The task is to find the biaxial strain in its plane that brings the band gap of PtSn2Se5S (single layer) to 1.15 eV, within 0.01 eV. Calculations with PBEsol in VASP answer it. At present the workflow accepts just the settings 0, +1.5, +3 and +4.5 %.

We start at +1.5 % and get 1.04 eV. Too low so far. To learn which way to go, we add a run at +4.5 %, which gives 1.15 eV. This falls within the tolerance, which completes the search in two runs.